Among 14 crystals that contain vanadium, which one has a density of states near the Fermi level of 0.389 states/eV per atom, within 0.030 states/eV per atom? To answer this, we calculate the density of states near the Fermi level with PBE in Quantum ESPRESSO, one candidate after another.

The table below gives the mean nearest-neighbour distance of each candidate, taken from earlier calculations.

| candidate | structure | mean nearest-neighbour distance (Å) |
|---|---|---|
| V2W3N5 | P-6m2 | 2.14 |
| Ti2V2PdSi3 | Pm | 2.47 |
| V2CuAuSe4 | P-6m2 | 2.42 |
| Ti2V2WC5 | R3m | 2.13 |
| VBO3 | R-3c | 1.52 |
| Ta3VMoC5 | R3m | 2.19 |
| V2CuAuS4 | P-6m2 | 2.29 |
| MgVHg6 | P-6m2 | 3.10 |
| V3S2 | R32 | 2.28 |
| BaSrV2O6 | P-6m2 | 2.13 |
| V2CuAuTe4 | P-6m2 | 2.60 |
| V6NiCu | Pm-3 | 2.39 |
| Ta4VCN4 | Cm | 2.18 |
| VInAsN | P3m1 | 2.27 |

We draw on earlier results for crystals that contain vanadium. In these, a larger mean nearest-neighbour distance usually comes with a higher density of states near the Fermi level. The search is guided accordingly.

A first calculation, for V2CuAuS4, gives a density of states near the Fermi level of 0.485 states/eV per atom.

The value is too high. A smaller mean nearest-neighbour distance is called for, so Ta3VMoC5 comes next (2.19 Å). The result is 0.447 states/eV per atom.

This is too high. The next candidate should have a smaller mean nearest-neighbour distance. We take Ti2V2WC5, with a mean nearest-neighbour distance of 2.13 Å. It gives 0.340 states/eV per atom.

The value is too low. A larger mean nearest-neighbour distance is called for, so Ta4VCN4 comes next (2.18 Å). The result is 0.403 states/eV per atom.

This crystal meets the requirement, and the search ends.